This search covers 14 sheets that contain arsenic. The target is a density of states near the Fermi level of 0.63 states/eV per atom, within 0.02 states/eV per atom. We run PBE+D3(BJ) in VASP for one candidate at a time. Here is the mean nearest-neighbour distance for each candidate, taken from earlier calculations.

| candidate | form | mean nearest-neighbour distance (Å) |
|---|---|---|
| Ga2SbAs | 3 layers | 2.659 |
| V2AsPS6 | 2 layers | 2.228 |
| PdPtAsI | 2 layers | 2.557 |
| W4As3Te2I3 | 2 layers | 2.635 |
| Fe2AsI | 2 layers | 2.482 |
| ZrHfAs2Br2 | 2 layers | 2.674 |
| Sc2Bi2As3I3 | single layer | 2.794 |
| TaPtAs2Br2 | 2 layers | 2.590 |
| TaAsCl | 2 layers | 2.588 |
| Al2SbAs | 4 layers | 2.611 |
| RhAsI | single layer | 2.552 |
| TaMoAs2I2 | 2 layers | 2.633 |
| VAsBr | parallel, As over a hollow | 2.506 |
| ScCuAsCl | single layer | 2.473 |

This rule holds for sheets that contain arsenic in earlier results: if the mean nearest-neighbour distance is larger, the density of states near the Fermi level is mostly lower. It guides the search. The first candidate is PdPtAsI. The calculation gives 0.41 states/eV per atom. Too low. We move to a smaller mean nearest-neighbour distance and choose ScCuAsCl, whose mean nearest-neighbour distance is 2.473 Å. The result is 0.99 states/eV per atom. We draw a straight line through the last two results. It points to a mean nearest-neighbour distance of about 2.525 Å. The closest remaining crystal is VAsBr (2.506 Å). Its result is 0.63 states/eV per atom. So this crystal is the one we wanted. We stop.